**Exercise: screening crystals that contain copper for a target shear modulus**

Exercise: search 10 crystals that contain copper for a shear modulus of 41.60 GPa. The tolerance is 1.00 GPa. We calculate one candidate at a time with EAM in LAMMPS 22 Jul 2025. Before starting, we collect the mean nearest-neighbour distance of each candidate. These results come from earlier calculations and appear in the table below.

| candidate | structure | mean nearest-neighbour distance (Å) |
|---|---|---|
| Co5Cu2Ag | Pm | 2.537 |
| Co2CuAg | R3m | 2.538 |
| CoNi4Cu | Cm | 2.487 |
| CoNi2Cu | R-3m | 2.497 |
| Al2Cu2Pt | C2/m | 2.631 |
| Co5CuAg6 | P3m1 | 2.635 |
| CoCu3Pt2 | P3m1 | 2.549 |
| TiCu | CsCl type | 2.672 |
| AlCuAg4 | Pm | 2.790 |
| Cu6Pt | R-3m | 2.551 |

We can use a trend found in earlier results for crystals that contain copper. In these crystals, the shear modulus is mostly lower where the mean nearest-neighbour distance is larger. That guides our choice. We start with CoCu3Pt2. The calculation gives 45.71 GPa. This is too high. So we choose a crystal with a larger mean nearest-neighbour distance: Cu6Pt, with 2.551 Å. It gives 41.89 GPa. This lies within the tolerance. The search therefore stops at this crystal.